### Searching among crystals that contain vanadium for a target longitudinal speed of sound

We want a crystal with a longitudinal speed of sound of 8.169 km/s, within 0.200 km/s, from a list of 12 crystals that contain vanadium. Method: PBEsol, program: VASP, one candidate per run. Each candidate's volume per atom is known from previous calculations and listed below.

| candidate | volume per atom (Å³) |
|---|---|
| Zr2VN3 (I4/mmm) | 11.0 |
| TaVW2 (P4/mmm) | 15.4 |
| Ta2VMo3 (P4/mmm) | 15.6 |
| NbVIr6 (Fm-3m) | 14.2 |
| TaV2B6 (R-3m) | 8.2 |
| SrVO3 (cubic perovskite) | 11.1 |
| VWB4 (Pmma) | 8.2 |
| NbV2Si6 (C222) | 13.2 |
| VNiSb (half-Heusler) | 16.4 |
| Nb2V2Si4As3P (I4mm) | 14.7 |
| HfV3C4 (Pm-3m) | 9.7 |
| MgV2O6 (C2/m) | 13.2 |

For crystals that contain vanadium, past results show volume per atom and longitudinal speed of sound mostly moving in opposite directions: a larger volume per atom, a lower longitudinal speed of sound. That steers the search. The first run is TaVW2, giving 4.812 km/s. Too low, so we chose HfV3C4, with a smaller volume per atom of 9.7 Å³. It gives 8.335 km/s. This one fits 8.169 km/s within the tolerance, so the search ends here after two runs.